### Search for a target surface energy among films with (11-20) faces

Using PET-OMAD-S in UPET, the surface energy of 11 films with (11-20) faces is calculated one candidate at a time until one lies within 0.07 J/m² of 0.83 J/m².

Earlier calculations give the mean nearest-neighbour distance for every candidate, as shown in the following table.

```
candidate,crystal structure,film,mean nearest-neighbour distance (Å)
AlB3As2P2(11-20),R3m,3.4 Å,1.953
V2Ru3Ge2(11-20),R3m,10.4 Å,2.446
CuPt(11-20),R-3m,5.5 Å,2.538
LiSbTe2(11-20),R-3m,8.5 Å,2.777
MgBC(11-20),P-6m2,4.3 Å,1.830
ZrTiGe2(11-20),R-3m,7.6 Å,2.552
Ga2SbAs(11-20),R3m,6.3 Å,2.494
Al5SbAs4(11-20),R3m,8.2 Å,2.463
Hg2AsI(11-20),R3m,9.0 Å,2.592
In4CdAs4S(11-20),R3m,6.5 Å,2.580
Ti2CN(11-20),R-3m,6.1 Å,1.981
```

The choice is guided by earlier results for films with (11-20) faces, in which a larger mean nearest-neighbour distance mostly coincides with a lower surface energy. A first calculation for Ga2SbAs(11-20) gives 0.54 J/m². This is too low, so a crystal with a smaller mean nearest-neighbour distance is next: V2Ru3Ge2(11-20), with a mean nearest-neighbour distance of 2.446 Å. It gives 2.16 J/m². Above the target, the search moves to a larger mean nearest-neighbour distance and takes Al5SbAs4(11-20) (2.463 Å). This gives 0.69 J/m². After three runs, the search was closed without finding the sought crystal. The results indicate that a match requires mean nearest-neighbour distance from 2.446 Å to 2.463 Å. None of the candidates not yet computed lies within these bounds. The best result was 0.69 J/m², obtained for Al5SbAs4(11-20).